The aim is to identify which of 9 crystals that contain oxygen has a volume per atom of 13.529 Å³ within 0.200 Å³. Candidates are calculated one after another with WC in SIESTA 5.4.2. The mean atomic mass of each candidate is already known and is listed in the following table.

| candidate | structure | mean atomic mass (u) |
|---|---|---|
| LaLuO3 | P3m1 | 72.4 |
| MgSnO2 | R-3m | 43.8 |
| VPO5 | C2/c | 23.1 |
| SrHfTiPbO6 | F-43m | 61.7 |
| Ba2ZrTiO6 | Fm-3m | 51.0 |
| LiBiO2 | R-3m | 62.0 |
| Zr2SnPb3O9 | Pm | 71.1 |
| Ti2O3 | R-3c | 28.7 |
| MgZn3O4 | Pm-3m | 35.6 |

Earlier results for crystals that contain oxygen show that those with a higher mean atomic mass mostly have a larger volume per atom. This is used to guide the choice of candidates.

As the first candidate, VPO5 is calculated, and its volume per atom comes out as 11.268 Å³. A higher mean atomic mass is sought in the next candidate because the last result lies below the target. This leads to MgSnO2, with 43.8 u, which gives 12.818 Å³. A linear estimate from the last two results places the target near a mean atomic mass of 53.3 u. The closest remaining candidate is Ba2ZrTiO6, at 51.0 u, which yields 13.593 Å³. This crystal is therefore accepted as the one looked for, and the search is concluded.